Sought: the pressure at which BP (wurtzite) has a maximum zone-centre phonon frequency without LO shift of 856.66 cm⁻¹, within 2.00 cm⁻¹. Calculated with LDA in VASP. Calculations can be run at 0, 2.5, 5, 7.5 and 10 GPa only.

The first run, at 0 GPa, gives 814.27 cm⁻¹. Run one, at the limit of the range, gave too low a value, which leaves the settings on one side. Of these, 5 GPa is next and yields 836.65 cm⁻¹. The last two runs, joined by a straight line, put the target at about 9.5 GPa. The run at 10 GPa, nearest available, gives 857.42 cm⁻¹. The target is met at 10 GPa with 857.42 cm⁻¹, after three runs.